We search 9 crystals that contain aluminium for a bulk modulus of 162.0 GPa, within 4.0 GPa, running PET-OMat-S in UPET on a single candidate at each step. Earlier calculations provide the following values of the formation energy for the candidates.

| candidate | formation energy (eV/atom) |
|---|---|
| Al2BAsP2 (I-4m2) | −0.25 |
| InAlN2 (R-3m) | −0.37 |
| TiAlNi2 (Heusler) | −0.63 |
| AlIn3B2Sb3P3 (P31m) | 0.00 |
| TiAl2Rh (R-3m) | −0.44 |
| AlIn5P6 (Pmm2) | −0.29 |
| Ti2AlMo (P4/mmm) | −0.34 |
| Al2NiAg (P-6m2) | −0.26 |
| TiAl4CoNi2 (Pm) | −0.31 |

The choice follows a trend in earlier results for crystals that contain aluminium: where the formation energy is higher, the bulk modulus is mostly lower.

First, we calculate Al2BAsP2 and obtain 92.6 GPa. To bring the result up toward the target, we choose a lower formation energy: TiAl2Rh with −0.44 eV/atom, giving 117.3 GPa. This is too low, so the next candidate has a lower formation energy: TiAlNi2, at −0.63 eV/atom. It gives 163.6 GPa. With this result, the crystal matches the target, and the search finishes.